Runs in UPET 0.3.1 with PET-OMat-S are used to find the pressure at which the density of Cs2AgSbI6 (P4/mmm) comes to 4.6 g/cm³, to within 0.1 g/cm³. The choice is restricted to 0, 2, 4 and 6 GPa.

The first run, at 4 GPa, gives 5.4 g/cm³. So far the result is too high. It is known that pressure raises the density. The search therefore moves to 0 GPa, which gives 4.6 g/cm³. This lies close enough to the target of 4.6 g/cm³, and the search stops after two runs.